Here I try to find, out of 11 crystals of space group R3m, one whose band gap is 4.572 eV within 0.100 eV. Each candidate is calculated separately with B3LYP in VASP. Before these calculations, the structures were relaxed with LDA.

For all candidates, the mean atomic mass is known in advance:

| candidate | mean atomic mass (u) |
|---|---|
| ZnHgSe2 | 106.0 |
| HfSi4GeN8 | 34.0 |
| Si2GeN4 | 26.4 |
| ZnHgS2 | 82.5 |
| BaSrCuBrO2 | 66.7 |
| Al3GaAsP3 | 39.8 |
| Si3Ge5 | 55.9 |
| HfSi2N4 | 41.5 |
| GaInAsP | 72.6 |
| ZnSiN2 | 30.4 |
| ZnGeN2 | 41.5 |

Earlier results for crystals of space group R3m show that those with a higher mean atomic mass mostly have a smaller band gap. I used this to choose among the candidates. I start with ZnGeN2, whose band gap comes out at 0.991 eV. Too low, so next comes Si2GeN4 with a lower mean atomic mass of 26.4 u, giving 4.512 eV. This crystal meets the target of 4.572 eV, which ends the search.